# Searching crystals that contain tin for a wanted mean nearest-neighbour distance

Here is the question. Which of these 11 crystals that contain tin has a mean nearest-neighbour distance of 1.95 Å, within 0.03 Å? We calculate the mean nearest-neighbour distance one candidate at a time, with r2SCAN+D3(BJ) in VASP 6.6.1.

One thing is known in advance: the mean atomic mass. This table gives it for each candidate.

\begin{tabular}{lrr}
\hline
candidate & structure & mean atomic mass (u) \\
\hline
CdSnO2 & P4mm & 65.8 \\
Sn2SeS3 & C2/m & 68.8 \\
NbSnS4 & C2/m & 56.6 \\
HfSnSe2S2 & P3m1 & 86.5 \\
SiSnC2 & P6\_3mc & 42.7 \\
ZnCdSn2O4 & P4mm & 59.9 \\
TiSnS4 & Cm & 49.1 \\
Pt3SnS8 & P-3m1 & 80.0 \\
GeSn3S8 & P2/m & 57.1 \\
Ga2CdSnO6 & P-3m1 & 46.7 \\
MgSnN2 & P-6m2 & 42.8 \\
\hline
\end{tabular}

Here is a rule of thumb for crystals that contain tin. When the mean atomic mass is higher, the mean nearest-neighbour distance is mostly larger, too. Earlier results support this, and we use it to choose.

1. The first candidate is Sn2SeS3. Its mean nearest-neighbour distance comes out at 2.59 Å.
2. The result is too high, so the next mean atomic mass should be lower. SiSnC2 has 42.7 u. It gives 1.94 Å.

That result falls inside the tolerance. The search ends here with this crystal, after two runs.